Which of 13 crystals that contain carbon has a linear thermal expansion coefficient at 300 K of 5.25 ×10⁻⁶/K, within 0.30 ×10⁻⁶/K, is determined with PBEsol in VASP, the linear thermal expansion coefficient at 300 K being calculated for one candidate at a time. Earlier calculations give the following values of the formation energy for the candidates.

| candidate | structure | formation energy (eV/atom) |
|---|---|---|
| SiC | wurtzite | −0.270 |
| Ti4C3N | Pm-3m | −1.212 |
| CaMgC2O6 | R-3 | −2.257 |
| Si5C | P3m1 | 0.267 |
| HfTaCN | P4/mmm | −1.277 |
| SiC | P-6m2 | −0.091 |
| GeC | zinc blende | 0.359 |
| MgCN2 | R-3m | −0.698 |
| ZrHf3C4 | Pm-3m | −1.006 |
| MgCdC2O6 | R-3 | −1.788 |
| Ti4CN3 | Pm-3m | −1.719 |
| Zr2TaC2N | P-3m1 | −1.243 |
| Ti2CN | P4/mmm | −1.458 |

Earlier results for crystals that contain carbon indicate that a higher formation energy mostly comes with a smaller linear thermal expansion coefficient at 300 K, and the candidates are chosen with this in mind. For CaMgC2O6, taken first, the linear thermal expansion coefficient at 300 K is found to be 8.98 ×10⁻⁶/K. The result exceeds the target, and a candidate with a higher formation energy is therefore chosen, namely Ti4C3N (−1.212 eV/atom). It yields 6.04 ×10⁻⁶/K. The last two results, joined by a straight line, suggest a formation energy of about −0.931 eV/atom. Among those left, ZrHf3C4 (−1.006 eV/atom) is closest, and it gives 5.37 ×10⁻⁶/K. The target is met by this crystal, so no further candidates are examined.